**Selecting a crystal from crystals of four elements by its longitudinal speed of sound**

I search 12 crystals of four elements for a longitudinal speed of sound of 2.33 km/s, within 0.10 km/s, calculating each candidate in turn with MACE-MPA-0 in MACE.

For each candidate, the volume per atom from earlier calculations is:

```
candidate   structure  volume per atom (Å³)
LaYCO             R3m                17.153
ZrHfN2O            Cm                12.269
Ga2InCuO4       P-6m2                12.422
SiAsPO7          P2_1                10.547
TaNb2AlCo8         Cm                12.424
Li4ZrHfO6          C2                10.309
RbCd3HgAs3       Pmm2                28.265
YVNi2Sn2          R3m                19.482
LaAl2GaO6          R3                10.702
AlCdNO         Pmc2_1                13.074
Hf4Al6CuAu       C2/m                17.156
AlGaBN3        C222_1                 9.112
```

For crystals of four elements, earlier results link a larger volume per atom to a lower value of longitudinal speed of sound in most cases. I pick candidates with this in mind.

The first candidate is YVNi2Sn2, with a longitudinal speed of sound of 4.46 km/s. Above the target. A crystal with a larger volume per atom comes next, RbCd3HgAs3 with 28.265 Å³, giving 2.29 km/s. With this crystal the search is complete after two runs.